Among 12 crystals that contain arsenic, which one has a maximum zone-centre phonon frequency without LO shift of 314.31 cm⁻¹, within 20.00 cm⁻¹? PET-OMAD-S+D3(BJ) calculations in UPET are run for one candidate at a time. Earlier calculations give the bulk modulus of each candidate:

\begin{tabular}{lr}
\hline
candidate & bulk modulus (GPa) \\
\hline
ZrRhAs (half-Heusler) & 181.21 \\
Al4SbAsP2 (Cm) & 72.88 \\
B5SbAs2P2 (I-4m2) & 142.12 \\
Al4B3As6N (R3m) & 95.50 \\
Al4AsP3 (Amm2) & 83.17 \\
Al2BSbAs2 (I-4m2) & 77.15 \\
Ga2SbAs (P-4m2) & 61.91 \\
GaB2Sb2As (Imm2) & 93.32 \\
Al6GaAs6P (Imm2) & 73.97 \\
Al2In5As6N (Imm2) & 70.14 \\
Al4SbAs3 (P-43m) & 66.77 \\
In2AsP (P3m1) & 64.08 \\
\hline
\end{tabular}

Trend for crystals that contain arsenic: higher bulk modulus, mostly higher maximum zone-centre phonon frequency without LO shift. Used to guide the search.

The search starts with B5SbAs2P2. The result is 759.27 cm⁻¹. The result is above the target. In2AsP has a lower bulk modulus (64.08 GPa) and is tried next. It gives 310.24 cm⁻¹. This crystal meets the target. Done.